At which thickness of a film with (001) faces does W (bcc) attain a work function of 4.130 eV (tolerance 0.002 eV)? This is addressed with PBE calculations performed in Quantum ESPRESSO 7.5. Calculations are available only at the following settings: 4.8, 9.6, 14.3 and 19.1 Å.

At 9.6 Å, the initial calculation yields 4.162 eV. The result is above the target. A single run does not indicate the direction, so 4.8 Å is tested next, giving 4.224 eV. The last step moved away from the target. The next run, on the other side, at 14.3 Å, gives 4.130 eV. With this result inside the tolerance, the search concludes after three runs.